The aim is to find which of 13 crystals that contain nitrogen has a band gap of 2.688 eV, to within 0.200 eV. The band gap is calculated with HSE06+D3(BJ) in VASP, one candidate at a time. All crystal structures were relaxed beforehand with PBE.

The table below gives the known mean atomic mass of each candidate.

```
candidate,mean atomic mass (u)
In6As3P2N (P31m),82
NdN (rock salt),79
Ge3N4 (P6_3/m),39
SrZn2N2 (P-3m1),49
SiGeSN2 (Cm),32
AlB3N4 (R3m),14
MgZnSi2N4 (Pc),25
MgSiN2 (P3m1),20
Mg2ZnSi3N6 (P31m),24
MgSnN2 (P-6m2),43
Al6As3P2N (P31m),39
MgGeN2 (P-6m2),31
Zn2SiSnN4 (Pc),42
```

Earlier results for crystals that contain nitrogen show that those with a higher mean atomic mass mostly have a smaller band gap. This trend, which holds for crystals that contain nitrogen, guides the choice of candidates.

1. First, NdN is calculated, giving a band gap of 0.447 eV.
2. The result is below the target, which points to a crystal with a lower mean atomic mass. SrZn2N2, whose mean atomic mass is 49 u, gives 1.506 eV.
3. Joining the last two results by a straight line gives a mean atomic mass of about 16 u for the target. AlB3N4, with 14 u, is the closest of those remaining and gives 4.228 eV.
4. On a straight line through the two latest results, the target corresponds to a mean atomic mass of about 34 u. Among the remaining candidates SiGeSN2 is nearest, with 32 u. Its value is 4.219 eV.
5. Too high, so the search moves to a higher mean atomic mass. Zn2SiSnN4, at 42 u, yields 2.726 eV.

This is the crystal sought, as its value is close enough to 2.688 eV.